### Finding a target Young's modulus among crystals that contain selenium

Which of 16 crystals that contain selenium has a Young's modulus of 28.4 GPa, within 3.0 GPa? The Young's modulus is calculated for one candidate at a time, with PET-OMAD-S in UPET. Earlier calculations give the volume per atom for each candidate, as shown below.

```
candidate,structure,volume per atom (Å³)
ZnHg3Se4,P-43m,27.027
CdHg2Se3,Cm,28.587
ZnCuAgSiSe4,I-4,22.107
Cd3Te2Se,P3m1,32.144
Ge3SeS2,P-3m1,19.820
AlIn3Hg2Se8,C2,27.653
W2SeO9,Cmmm,13.992
Cd10Te8SeS,Pm,32.586
K8SeS3,Pm-3m,33.810
Zr2CuSe4,spinel,22.394
WPbSe4,I4_1/a,27.881
Hf4SeS7,R3m,22.380
AlAgSiTe3Se,P1,28.180
Hg6TeSe2S3,Cm,27.890
CdPb3Se4,Pm-3m,27.007
Zn2CdTeSe2,P3m1,26.103
```

Earlier results for crystals that contain selenium show that those with a larger volume per atom mostly have a lower Young's modulus. This guides the choice of the next candidate. We begin with Cd10Te8SeS, which gives 38.5 GPa. This is too high, so a crystal with a larger volume per atom is chosen next: K8SeS3, with a volume per atom of 33.810 Å³. It gives 25.6 GPa. The result falls within the tolerance, and the search among the crystals stops here after two runs.